Here is how I searched 14 crystals that contain potassium for a band gap of 1.81 eV, within 0.10 eV. The runs used PBEsol in the unnamed code, one candidate at a time.

Here is the mean nearest-neighbour distance of each candidate from earlier calculations.

<table>
<tr><th>candidate</th><th>structure</th><th>mean nearest-neighbour distance (Å)</th></tr>
<tr><td>KTaO3</td><td>cubic perovskite</td><td>2.1577</td></tr>
<tr><td>K2TaNbO6</td><td>P4/mmm</td><td>2.1568</td></tr>
<tr><td>KAlO2</td><td>P4_12_12</td><td>1.9942</td></tr>
<tr><td>K2TaNbO6</td><td>R3m</td><td>2.1000</td></tr>
<tr><td>KNbO3</td><td>P4mm</td><td>2.0945</td></tr>
<tr><td>RbKNb2O6</td><td>I4mm</td><td>2.0972</td></tr>
<tr><td>K2BiSbO4</td><td>C2</td><td>2.1961</td></tr>
<tr><td>KLuTe2</td><td>R-3m</td><td>3.1270</td></tr>
<tr><td>KDyTe2</td><td>R-3m</td><td>3.1727</td></tr>
<tr><td>K2TaNbO6</td><td>Cm</td><td>2.0960</td></tr>
<tr><td>KGdTe2</td><td>R-3m</td><td>3.1880</td></tr>
<tr><td>KIO3</td><td>P6_3</td><td>1.9806</td></tr>
<tr><td>KNbO3</td><td>R3m</td><td>2.0703</td></tr>
<tr><td>KInP2S7</td><td>C2</td><td>2.2048</td></tr>
</table>

For crystals that contain potassium, earlier results show a clear trend. A larger mean nearest-neighbour distance usually means a smaller band gap. So I picked candidates with that in mind.

The first candidate was KNbO3 (R3m). Its band gap came out at 2.17 eV.

The result was above the target. So I went to a larger mean nearest-neighbour distance and chose KInP2S7 (2.2048 Å). That gave 2.05 eV.

The value was too high, so the next candidate needed a larger mean nearest-neighbour distance. KLuTe2 has 3.1270 Å. Its result was 1.15 eV.

The search came up empty after three runs. For a target of 1.81 eV, the results and the search rule say the mean nearest-neighbour distance should lie between 2.2048 Å and 3.1270 Å. No untried candidate does. KInP2S7 was the closest, at 2.05 eV.